## Control of the uniaxial stress of ZrN (NiAs type) by strain along [11-20] under uniaxial stress

Using the chgnet package with CHGNet 0.3.0, we search for the strain along [11-20] under uniaxial stress that brings the uniaxial stress of ZrN (NiAs type) to −1.07 GPa within 0.20 GPa. Calculations are available only at -1.5, -0.75, +0.75 and +1.5 %.

At +0.75 %, the result is 1.18 GPa. The result so far is too high. Given that more stretching needs more tensile stress, −1.5 % is run next and yields −2.24 GPa.

A straight line through the last two runs reaches the target at about −0.73 %. The nearest available setting, −0.75 %, gives −1.14 GPa. After three runs, the result at −0.75 %, −1.14 GPa, matches the target.